**KNbO3 (cubic perovskite): finding the biaxial strain in the (001) plane that gives a chosen strain normal to the plane**

At which biaxial strain in the (001) plane does the strain normal to the plane of KNbO3 (cubic perovskite) come to -0.392 %, within 0.070 %? I answered this with PBEsol calculations in VASP 6.6.1. Runs can be done at -2, -1, +1 and +2 % and at no other setting.

My first run was at -2 %. It gave 0.786 %.

The value so far is too high. Since a crystal that is stretched in a plane usually gets thinner across it, I moved to +1 %, which gave -0.347 %. Since this lies within the tolerance, no further runs were needed. The search took two runs in total.